Among 13 crystals of space group P4/mmm, one is sought whose mean nearest-neighbour distance equals 2.676 Å within 0.020 Å. Each candidate is calculated in turn with PET-OMat-S in UPET.

The table lists each candidate together with its mean atomic mass, which is already known.

<table>
<tr><th>candidate</th><th>mean atomic mass (u)</th></tr>
<tr><td>VW</td><td>117.4</td></tr>
<tr><td>Ba2ZrMnO6</td><td>51.7</td></tr>
<tr><td>Mn2NiAg</td><td>69.1</td></tr>
<tr><td>AlSnAsSe</td><td>74.9</td></tr>
<tr><td>MnFe5Co2Ni2</td><td>56.9</td></tr>
<tr><td>Ba2HfGeO6</td><td>62.2</td></tr>
<tr><td>TiAl3Ni2</td><td>41.0</td></tr>
<tr><td>Al3Ni12Hg</td><td>61.6</td></tr>
<tr><td>KPd2As2</td><td>80.4</td></tr>
<tr><td>KScFe2O4</td><td>32.5</td></tr>
<tr><td>YBi2IO4</td><td>87.2</td></tr>
<tr><td>ZnPt</td><td>130.2</td></tr>
<tr><td>CsLiCdF4</td><td>46.9</td></tr>
</table>

Earlier results for crystals of space group P4/mmm show that those with a higher mean atomic mass mostly have a larger mean nearest-neighbour distance. This guides the choice of candidates.

1. For the first candidate, KScFe2O4, the calculated mean nearest-neighbour distance is 2.144 Å.
2. This is too low, so the next candidate should have a higher mean atomic mass: VW, with 117.4 u. It gives 2.668 Å.

That result is within the tolerance, so this is the crystal that was sought.